Search among crystals of space group Pm-3m that contain nitrogen for a given linear thermal expansion coefficient at 300 K

Which of 9 crystals of space group Pm-3m that contain nitrogen had a linear thermal expansion coefficient at 300 K of 8.27 ×10⁻⁶/K, to within 0.20 ×10⁻⁶/K, was determined by calculating one candidate at a time with PBEsol in VASP. Values of the shear modulus, taken from earlier calculations, were available for all candidates and are listed below.

```
candidate,shear modulus (GPa)
Ca3GeN,40.6
HfTi3N4,191.1
ZrTi3N4,183.5
Ti3GaN4,139.3
TiGa3N4,114.2
ScZr3N4,166.5
InNi3N,73.7
Zr3HfN4,164.7
Hf3TiN4,179.8
```

Among crystals of space group Pm-3m that contain nitrogen, a higher shear modulus had mostly gone with a smaller linear thermal expansion coefficient at 300 K in earlier results, and the candidates were chosen accordingly. The first candidate was Zr3HfN4, with a linear thermal expansion coefficient at 300 K of 6.09 ×10⁻⁶/K. The value lay below the target. TiGa3N4, with a lower shear modulus of 114.2 GPa, was calculated next and gave 11.60 ×10⁻⁶/K. A straight line through the last two results put the target at a shear modulus of about 144.7 GPa. Of the remaining candidates, Ti3GaN4 (139.3 GPa) came nearest and gave 8.21 ×10⁻⁶/K. This crystal met the tolerance, and the search stopped after three runs.